I look for a maximum zone-centre phonon frequency without LO shift of 352 cm⁻¹, within 10 cm⁻¹, among 8 crystals of three elements. Each candidate is calculated separately with PBE+D3(BJ) in VASP. The mean atomic mass of each candidate is already known:

```
candidate  structure  mean atomic mass (u)
LuNbS6            Pm                    58
MgSn3O4           Cm                    56
Mg2TeS          P3m1                    52
Ca2I3Br         P3m1                    90
Zn2PI           P3m1                    72
Nb2SeS3         P3m1                    60
AlBiO3          P3m1                    57
HgPbSe2          R3m                   141
```

I rely on a trend seen in earlier results for crystals of three elements: a higher mean atomic mass usually means a lower maximum zone-centre phonon frequency without LO shift.

1. The first calculation, for AlBiO3, gives 731 cm⁻¹.
2. Too high. Moving to a higher mean atomic mass, the next choice is HgPbSe2 (141 u), which yields 169 cm⁻¹.
3. Too low a result was obtained, and the next candidate, Ca2I3Br, was picked for its lower mean atomic mass of 90 u. Its result is 231 cm⁻¹.
4. That is below the target. Next is Zn2PI, with a lower mean atomic mass of 72 u. Result: 351 cm⁻¹.

That matches 352 cm⁻¹, so the search ends here.